The aim of this part is to find the biaxial strain in the (001) plane at which the Fermi velocity of TiN (rock salt) reaches 6.982 ×10⁵ m/s, to within 0.010 ×10⁵ m/s, using PBE calculations in FLEUR. Only the settings 0, +0.75, +1.5 and +2.25 % were available for the runs.

I started with a run at +2.25 %, which gives 6.695 ×10⁵ m/s. A value below the target was obtained in the first run, which used a setting at one end of the range. The search is therefore continued on the one remaining side, with +0.75 %. The result is 6.889 ×10⁵ m/s. According to a straight line through the last two points, the target lies at about +0.03 %. The nearest setting that can be used is 0 %, which gives 6.987 ×10⁵ m/s. That is within the tolerance, so this run concluded the search.